We want to know at what shear strain between [11-20] and [1-100] the band gap of MgTe (wurtzite) comes to 2.023 eV, give or take 0.005 eV. To find out, we run LDA in GPAW 26.7.0. The crystal structures had been relaxed with r2SCAN before these calculations. Calculations are limited to this set: 0, +1.5, +3 and +4.5 %.

Starting at 0 %, we obtain 2.117 eV. The first run used the setting at one end of the range, and its result was already too high. That leaves only the settings on one side, so the next run uses +3 %, which gives 2.060 eV.

A straight line through the last two runs reaches the target at about +4.9 %. The nearest setting available is +4.5 %, which gives 2.020 eV. The result lies within the tolerance, which completes the search.